At which strain along [0001] under uniaxial stress does the uniaxial stress of GdGa3O6 (R3) come to 4.443 GPa, within 0.500 GPa? Calculations with PBEsol in the unnamed plane-wave code are used to answer this. The available settings were limited to -2.4, -1.2, +1.2 and +2.4 %.

The search begins at -2.4 %, with a result of -4.758 GPa. With the value too low, the choice of the next setting follows from the fact that more stretching needs more tensile stress. It is +1.2 %, with a result of 2.304 GPa.

From a linear estimate through the last two runs, the target lies near +2.3 %, so the next run is at +2.4 %, the closest setting available. It gives 4.585 GPa. With this value inside the tolerance, the search stops after three runs.